r2SCAN calculations in GPAW are used to find the strain along [110] under uniaxial stress at which the density of CaC2 (I4/mmm) equals 2.253 g/cm³ to within 0.005 g/cm³. Runs are available at -3, -1.5, 0, +1.5 and +3 % and at no other settings.

At 0 %, the starting point, the calculation yields 2.229 g/cm³. The value obtained so far is too low. Since stretching a crystal usually lowers its density, the next run uses −1.5 %, which gives 2.255 g/cm³. This is within the tolerance, so the search is complete.